We want the biaxial strain in the (0001) plane at which Ga2SeS (P6_3mc) has a minimum direct gap of 0.980 eV, within 0.020 eV. The calculations for this are done with BLYP+D3(BJ) in SIESTA 5.4.2. One practical point before we go on: calculations can be done only at -1.5, -1, -0.5 and 0 %.

Our first run is at 0 %. It gives 0.820 eV. Here is what we know so far: the first run used the end of the range, and its value is too low. The remaining settings all lie on one side of it. Trying -1 % next, we get 1.042 eV. Following a straight line through the last two runs, the target should be at about -0.72 %. So we try -0.5 %, the nearest available setting, and get 0.929 eV. Between -1 % and -0.5 % there are no other settings to try, and the target of 0.980 eV falls between their results. Neither result is within the tolerance, though. The best we have is -0.5 %, at 0.929 eV. A straight-line estimate puts the target at about -0.73 %.